## Finding the biaxial strain in the (001) plane that gives Mg2GeO4 (I-42d) a chosen band gap

Calculations with PBEsol in Quantum ESPRESSO are used to find the biaxial strain in the (001) plane at which Mg2GeO4 (I-42d) has a band gap of 3.183 eV. A deviation of up to 0.010 eV is accepted. Runs can only be done at -3, -1.5, 0, +1.5 and +3 %.

A first run at -1.5 % gives 3.317 eV. The value is too high. With only one run the direction is unknown, so the next run is at -3 %. It gives 3.318 eV.

The last step went the wrong way. The next run is on the other side, at +1.5 %, and gives 3.210 eV. By a linear estimate from the last two runs, the target lies at about +2.6 %. The next run uses the nearest setting, +3 %, and gives 3.137 eV. The target of 3.183 eV lies between the results for +1.5 % and +3 %, which are neighbouring settings. Neither result is within the tolerance. The closer one is +1.5 %, with 3.210 eV. A straight line between the two results reaches the target at about +2.1 %.